Using VASP 6.6.1 with PBEsol, runs at several values of the biaxial strain in the (11-20) plane are made until the density of RuBiO3 (R3c) is within 0.01 g/cm³ of 9.92 g/cm³. Runs are available only at the following settings: -1, 0, +1 and +2 %.

Starting at -1 %, the calculation gives 10.18 g/cm³.

The value so far is too high. Since stretching a crystal usually lowers its density, the next setting to try is 0 %, and it gives 10.09 g/cm³.

A linear estimate from the last two runs points to about +1.9 %. The run is made at +2 %, the nearest available setting, and yields 9.92 g/cm³.

This is close enough to 9.92 g/cm³, so no further runs are needed.